At what pressure does the mean nearest-neighbour distance of SrRuO3 (cubic perovskite) reach 2.148 Å, within 0.002 Å? We answer this with calculations using PET-OMat-S in UPET. Only the following settings are available for runs: 0, 2.5, 5 and 7.5 GPa.

We begin at 7.5 GPa and obtain 2.117 Å.

Here pressure usually brings the atoms closer together. With the value so far too low, that places the next run at 5 GPa, and the result there is 2.127 Å.

From a straight line through the last two points we estimate -0.3 GPa. The closest setting available is 0 GPa, giving 2.149 Å.

The value falls within the tolerance, so no further runs are needed. In all, the search took three runs.